### A target lattice parameter a among crystals of space group I2_12_12_1

Which of 9 crystals of space group I2_12_12_1 has a lattice parameter a of 5.550 Å, within 0.020 Å? The lattice parameter a is calculated for one candidate at a time, with r2SCAN in GPAW.

The table lists the candidates with their known mean atomic mass.

| candidate | mean atomic mass (u) |
|---|---|
| ScAgTeS | 78.1 |
| BePbTeC | 89.0 |
| InAgTeS | 95.6 |
| CdPbAsP | 106.4 |
| InCuSeS | 72.3 |
| GaAgSeS | 72.2 |
| SiGe | 50.4 |
| AlGaAsP | 50.7 |
| GaAgTeS | 84.3 |

Among crystals of space group I2_12_12_1, a higher mean atomic mass mostly goes with a larger lattice parameter a, according to earlier results. The search made use of this.

GaAgSeS is calculated first. Its lattice parameter a comes out as 5.778 Å. This is too high. A crystal with a lower mean atomic mass is next. This is AlGaAsP, with a mean atomic mass of 50.7 u. It gives 5.583 Å. The result is above the target. So the next candidate has a lower mean atomic mass: SiGe, at 50.4 u. It gives 5.559 Å. This is the crystal that was looked for. No further crystals were checked.